Si (diamond): Young's modulus against share of Si replaced by C

For Si (diamond), the Young's modulus depends on the share of Si replaced by C. This search finds the share of Si replaced by C that gives a Young's modulus of 604 GPa, within 40 GPa. The calculations are done with revPBE in ABINIT. Only the settings 0, 62.5, 75 and 100 % are available for runs.

A first calculation is made at 62.5 %. It returns 493 GPa.

The result lies below the target. The direction of change is not yet known. The next run, at 0 %, gives 151 GPa.

The linear estimate through the two latest points is 83 %. Rounded to an available setting, this is 75 %. The calculation there gives 587 GPa.

This meets the tolerance. The workflow ends the search.